## A search of crystals that contain gallium for a prescribed effective hole mass

Calculations with GLLB-SC in GPAW are used to find, among 10 crystals that contain gallium, one with an effective hole mass of 0.48 mₑ within 0.01 mₑ. Each calculation treats a single candidate. Structural relaxation preceded the calculations and was carried out with PBE+D3(BJ). Earlier calculations provide the band gap for all candidates. These values are collected below.

| candidate | band gap (eV) |
|---|---|
| GaIn3Se3S (P3m1) | 1.073 |
| Ga2TeSe (Cm) | 1.293 |
| Ga4TeSe2S (P2/m) | 1.445 |
| GaInSeS (P3m1) | 1.446 |
| GaS (P6_3/mmc) | 2.594 |
| GaSe (P6_3mc) | 1.505 |
| GaInTeSe (Cm) | 0.764 |
| Ga2TeSe (P-6m2) | 0.502 |
| GaInSe2 (P6_3mc) | 0.974 |
| Ga4Se3S (P-6m2) | 1.532 |

For crystals that contain gallium, previous calculations indicate that the effective hole mass is mostly larger where the band gap is larger. The candidates are selected on this basis.

The first candidate is Ga2TeSe (P-6m2), whose effective hole mass comes out as 0.14 mₑ. Since the value is too low, the search moves to a larger band gap and takes GaS (2.594 eV), which yields 0.47 mₑ. With this result the search among the crystals is complete, after two runs.